# Matching a target surface energy of Ti2GaPt2Sb (I-42d) through adjustment of the thickness of a film with (110) faces

For Ti2GaPt2Sb (I-42d), the thickness of a film with (110) faces is to be found at which the surface energy equals 2.129 J/m² within 0.003 J/m². To this end, a series of calculations is performed in UPET 0.3.1 with PET-OMat-S+D3(BJ). Runs were possible at 4.3, 6.4, 8.6 and 10.7 Å only, and the discussion below is confined to these settings.

Beginning at 4.3 Å, the first run returns 1.977 J/m². An extreme setting was chosen for the first run, and the result falls short of the target. Consequently the search is confined to one side of the range. The next run, at 8.6 Å, returns 2.122 J/m². Since the direction was correct but the step too small, the search proceeds further, to 10.7 Å, where the value is 2.130 J/m². This lies within the tolerance, and the search therefore ends after three runs.